# Which pressure brings the change in volume per atom of InGeSbTe4 (I-4m2) to its target value

We have been determining, by calculation with MACE-MPA-0 in MACE, which pressure gives InGeSbTe4 (I-4m2) a change in volume per atom of -4.36 % to within 0.40 %. The set of settings we were able to run comprises 2, 4, 6 and 8 GPa and nothing else.

The search opened with a run at 4 GPa, which gave -8.09 %. The result lay too low. To learn which way to move, we ran a second calculation at 2 GPa, giving -4.58 %. Since this is within the tolerance, the search was complete.